Using LAMMPS 22 Jul 2025 at the Tersoff level, we search for the strain along [010] under uniaxial stress at which the transverse strain of Si5Ge3 (Cmm2) equals -0.258 % within 0.030 %. Calculations could be carried out only at -1.6, -0.8, +0.8 and +1.6 %.

At -0.8 %, the first result is 0.183 %. The value obtained so far is too high. Since a crystal that is stretched in one direction usually shrinks across it, the next run used +0.8 %, which gave -0.186 %. The change was in the correct direction yet insufficient. Continuing to +1.6 % yields -0.360 %. Results for the neighbouring settings +0.8 % and +1.6 % lie on either side of the target of -0.258 %, and neither is within the tolerance. The best available setting is thus +0.8 %, which gives -0.186 %. Interpolating linearly between the two results yields an estimate of about +1.13 %.